Search over biaxial strain in the (0001) plane for a given elastic constant C13 of AlGa2N3 (P3m1)

The aim is to find the biaxial strain in the (0001) plane at which the elastic constant C13 of AlGa2N3 (P3m1) reaches 79 GPa, to within 1 GPa. This is answered with PBEsol calculations in Quantum ESPRESSO 7.5. Calculations can be run only at the following settings: 0, +1, +2 and +3 %.

Starting at 0 % yields 87 GPa. The first run was made at one end of the range of settings, and its value came out too high. Only settings on one side of it therefore remain, so +1 % was run next, giving 79 GPa. The result is within tolerance, which concludes the search.